This report covers a search for the share of S replaced by Se that gives Bi3SbTe3S3 (Cm) a lattice parameter c of 7.4370 Å within 0.0060 Å, based on PBE+D3 calculations in CP2K 2026.2. Calculations are restricted to the settings 0, 33.3, 66.7 and 100 %.

A first run at 66.7 % gives a value of 7.4026 Å. Below target. A run at 33.3 % is added to determine the direction and returns 7.3438 Å.

Fitting a straight line to the last two results puts the target near 86 %. A run at 100 %, the nearest available setting, yields 7.4386 Å. That meets the target of 7.4370 Å within the set tolerance, so no further runs are needed.